We want to find the biaxial strain in the (0001) plane at which Si6GeSn5 (P3m1) has a density of 4.423 g/cm³, give or take 0.010 g/cm³. To find it, we run PBEsol calculations in CP2K. The available settings are limited to -3, -2, -1 and 0 %.

We start at 0 % and get 4.306 g/cm³.
Our current value is too low, and stretching a crystal usually lowers its density. The search therefore moves to -1 %, which gives 4.379 g/cm³.
A straight line through the last two runs reaches the target at about -1.6 %. The nearest setting available is -2 %, which gives 4.452 g/cm³.
Between the neighbouring settings -2 % and -1 %, the results bracket the target of 4.423 g/cm³, but neither lies within the tolerance. So no available setting works here. The nearest is -2 %, giving 4.452 g/cm³, and a straight line between the two results suggests the target would be met at about -1.6 %.